## Finding the biaxial strain in the (001) plane that gives NiS2 (Pa-3) a chosen density

The question is which biaxial strain in the (001) plane gives NiS2 (Pa-3) a density of 4.989 g/cm³, with a tolerance of 0.008 g/cm³. Runs with LDA in CP2K 2026.2 settle it. Our calculations admit no settings other than -1, 0, +1 and +2 %.

We begin at +2 % and obtain 4.882 g/cm³. The value so far is too low. Since stretching a crystal usually lowers its density, the next run moves to +1 %, which gives 4.939 g/cm³. A linear estimate from the last two runs places the target near +0.1 %. We run at 0 %, the closest available setting, and obtain 4.992 g/cm³. This meets the target 4.989 g/cm³ within the tolerance and ends the search after three runs.